### Search over pressure for a target band gap in Sc5Al3N8 (R-3m)

At which pressure does the band gap of Sc5Al3N8 (R-3m) come to 0.23 eV, within 0.01 eV? The question was answered with LDA calculations carried out in CP2K 2026.2. The crystal structures used here had been relaxed beforehand with r2SCAN. Runs are available at 0, 4, 8 and 12 GPa and at no other settings, which means the setting in question can only be one of these.

A first calculation at 4 GPa yields 0.27 eV. As the result is too high and the direction of change is not yet known, the next run is placed at 0 GPa, which yields 0.30 eV.

Drawing a straight line through the two most recent points puts the target at roughly 9.3 GPa, and the run at 8 GPa, the nearest available setting, yields 0.23 eV. This satisfies the tolerance, and the search is complete.